This section concerns the thickness of a film with (11-20) faces needed for the band gap of CdS (wurtzite) to reach 3.305 eV, within a tolerance of 0.030 eV. I ran PBE0@PBE calculations in GPAW at successive settings. The structures used here had been relaxed with PBE in advance. Calculations can be carried out only at the following settings: 4.2, 6.3, 8.4 and 10.5 Å.

The initial calculation at 6.3 Å resulted in 3.609 eV.

The result is too high, but one point cannot show the direction of change, so I added a run at 10.5 Å. This gave 3.291 eV. With this value inside the tolerance, I stopped the search after two runs in total.